For Re3O4 (R-3m), the pressure is to be found at which the mean nearest-neighbour distance comes to 2.047 Å ± 0.001 Å. Each setting is calculated with PBEsol in VASP 6.6.1. The possible settings for a run are limited to 0, 3, 6 and 9 GPa, so the answer has to be found among these values.

A first calculation at 0 GPa returns 2.051 Å. So far the result is too high. It is known that pressure usually brings the atoms closer together. The search therefore continues with 6 GPa, and the calculation returns 2.040 Å. Assuming a straight-line dependence through the last two runs, the target would be met at about 2.2 GPa. At 3 GPa, the nearest available setting, the result is 2.045 Å. No available setting meets the target. The neighbouring settings 0 GPa and 3 GPa give results on either side of 2.047 Å, yet both fall outside the tolerance. Of the two, 3 GPa comes closest at 2.045 Å, and linear interpolation places the target at about 2.0 GPa.